Finding a target minimum direct gap among films that contain germanium

We calculate the minimum direct gap of 10 films that contain germanium one by one with PBE+D3(BJ) in CP2K 2026.2 until one lands within 0.1 eV of 1.0 eV.

We already know the mean nearest-neighbour distance of each candidate from earlier calculations, listed here.

```
candidate       crystal structure                               film  mean nearest-neighbour distance (Å)
Ge3F(111)                       –   10 Å, H-capped, F at the surface                                 2.11
Ge3N4(0001)                P6_3/m                              6.2 Å                                 1.80
GeSnO4(100)               P-42_1m                              9.2 Å                                 1.92
GeSnPbC(11-20)                R3m                              8.1 Å                                 2.34
Ge3Cl(111)                      –  10 Å, H-capped, Cl at the surface                                 2.32
SiGeC(010)                   Imm2                              3.4 Å                                 1.96
Ga2SiGeO7(010)                 Cm                             12.2 Å                                 1.74
Si2GeC(11-20)                 R3m                              3.5 Å                                 1.94
Ge3Br(111)                      –  10 Å, H-capped, Br at the surface                                 2.40
GeO2(0001)                 P3_221                              9.5 Å                                 1.76
```

Earlier results for films that contain germanium show that a larger mean nearest-neighbour distance mostly goes with a smaller minimum direct gap. This guides the choice of the next candidate.

1. Starting with Ge3F(111), we obtain 0.3 eV.
2. Below target. Next comes Si2GeC(11-20), with a smaller mean nearest-neighbour distance (1.94 Å), and the result is 1.1 eV.

This crystal meets the target of 1.0 eV, so the search ends after two runs.